### Finding a target mean nearest-neighbour distance among crystals of four elements

Candidates come from a set of 16 crystals of four elements, and MACE-MPA-0 calculations in MACE give the mean nearest-neighbour distance of each in turn until one reaches 2.286 Å, within 0.030 Å. Below, each candidate appears with its known mean atomic mass.

| candidate | mean atomic mass (u) |
|---|---|
| ScTi2AuO6 (I-42m) | 43 |
| ZrHfSiO6 (P222_1) | 44 |
| Si2GeSnO8 (Imm2) | 31 |
| In4B2Sb3As3 (C2) | 89 |
| Al4Bi2SbAs (P-4m2) | 90 |
| TaNbWP3 (P3m1) | 92 |
| Sr2HfTaO6 (P4/mmm) | 63 |
| Be3InAs2P (P-6m2) | 46 |
| SiGe2Sn3O12 (P2) | 40 |
| Ga3SbAsP (Imm2) | 73 |
| Zn4TeSe2S (I-42m) | 72 |
| Ta2Cu2P3Cl3 (Amm2) | 69 |
| GaPN2O (Cm) | 29 |
| Ca2CuAsO4 (P4/mmm) | 35 |
| TaMo2Si5Ge (Cm) | 65 |
| Zr3Hf3C2N2 (R3) | 86 |

Among crystals of four elements, a higher mean atomic mass mostly goes with a larger mean nearest-neighbour distance, according to earlier results. The search uses this to choose among the candidates. We start with In4B2Sb3As3, which gives 2.373 Å. The result lies above the target. We move to a lower mean atomic mass and take Zr3Hf3C2N2 (86 u), which yields 2.270 Å. After two runs, Zr3Hf3C2N2 reaches 2.270 Å and so meets the target of 2.286 Å.